To find a crystal among 11 crystals that contain barium whose formation energy equals -0.70 eV/atom within 0.04 eV/atom, we calculated the formation energy candidate by candidate using PBE+D3 in CP2K.

The table below gives the known mean atomic mass for every candidate.

| candidate | mean atomic mass (u) |
|---|---|
| BaSrHgBi2 (Ima2) | 168.70 |
| BaAu2 (P6/mmm) | 177.09 |
| BaSe2 (C2/c) | 98.42 |
| Ba2ZnBi2 (Ibam) | 151.60 |
| Cs2BaPbI6 (P4/mmm) | 137.18 |
| BaSiGe (R3m) | 79.35 |
| BaAu2O4 (I4_1/a) | 85.04 |
| BaAu2Se2 (I4/mmm) | 137.84 |
| BaGeO3 (R32) | 51.59 |
| Ba2Ga2HgO6 (R-3m) | 64.61 |
| BaAg2Se2 (I4/mmm) | 102.20 |

Since earlier results for crystals that contain barium show that a higher formation energy is mostly found where the mean atomic mass is higher, the search was directed accordingly.

The initial calculation, for BaAg2Se2, gives -0.90 eV/atom.

The value falls short of the target, and we therefore selected Cs2BaPbI6, whose mean atomic mass of 137.18 u is higher. Its calculation gives -1.65 eV/atom.

Unexpectedly in light of the rule of thumb, Cs2BaPbI6 brings the value further from the target, implying that more than the mean atomic mass is involved. We then continued the search. As the value lies below the target, the search continued with BaAu2, which has a higher mean atomic mass of 177.09 u and gives -0.64 eV/atom.

Going by a linear estimate through the last two results, the target lies at a mean atomic mass near 174.72 u. Among the remaining crystals, BaSrHgBi2 is closest with 168.70 u, and it gives -0.69 eV/atom.

This candidate is accordingly the crystal in question, which brought the search to an end.